To find which of 8 crystals that contain germanium has a maximum zone-centre phonon frequency without LO shift of 517.9 cm⁻¹, within 30.0 cm⁻¹, we run SevenNet-0 calculations in SevenNet 0.13.0 on one candidate at a time.

From earlier calculations we already know the bulk modulus for each candidate:

| candidate | structure | bulk modulus (GPa) |
|---|---|---|
| Pd3GePb2 | R-3m | 87.41 |
| Hf3CoPd2Ge3 | Amm2 | 150.79 |
| HfSiGe2O8 | Pmmm | 220.25 |
| Ti2SiGeO8 | C2/m | 210.66 |
| Ni4Si3Ge | P2_1/m | 155.63 |
| PdRu3SiGe3 | Pm | 135.40 |
| Sr2GeTe3 | P-3m1 | 32.21 |
| HfSiGeSnO8 | Imm2 | 218.26 |

Earlier results for crystals that contain germanium show that those with a higher bulk modulus mostly have a higher maximum zone-centre phonon frequency without LO shift. We use this to guide the choice.

Candidate one is PdRu3SiGe3, and its maximum zone-centre phonon frequency without LO shift is 300.8 cm⁻¹.

The result is below the target, so we move to a higher bulk modulus. The crystal Ti2SiGeO8, at 210.66 GPa, gives 787.0 cm⁻¹.

Draw a straight line through the last two results: it reaches the target at a bulk modulus of about 169.01 GPa. Among those left, Ni4Si3Ge with 155.63 GPa is nearest. Its result is 353.6 cm⁻¹.

Here the search finds nothing. Going by the results and by the rule that guided the search, the bulk modulus of the wanted crystal should lie between 155.63 GPa and 210.66 GPa. No untried candidate has a bulk modulus in that range. Of all results, the one for Ni4Si3Ge came closest, at 353.6 cm⁻¹.